## The pressure at which Kr (fcc) reaches a given refractive index at 589 nm

At what pressure does the refractive index at 589 nm of Kr (fcc) come to 1.55, within 0.01? This is answered by calculations with HSE06+D3, carried out in VASP 6.6.1. Calculations exist at 0, 2, 4, 6 and 8 GPa. Settings in between were not run.

The first run, at 0 GPa, gives 1.36.

The search started at one end of the available settings. That first value is too low, so the remaining candidates all lie on one side, and 4 GPa comes next. Its result is 1.55. This is within the tolerance, and the search ends after two runs.